We determine, with GLLB-SC in GPAW 26.7.0, the strain along [0001] under uniaxial stress at which AlAgO2 (P6_3/mmc) attains a minimum direct gap of 2.965 eV to within 0.030 eV. The calculations use structures previously relaxed with r2SCAN. The accessible settings are restricted to 0, +1, +2 and +3 %.

The run at 0 % returns 3.612 eV. The first run, at an extreme setting, gave a value too high, so only settings on one side remain. +1 % is next and gives 3.403 eV. The last two results, joined by a straight line, meet the target near +3.1 %. At +3 %, the closest available setting, the value is 2.973 eV. The result lies within tolerance, so the search stops after three runs.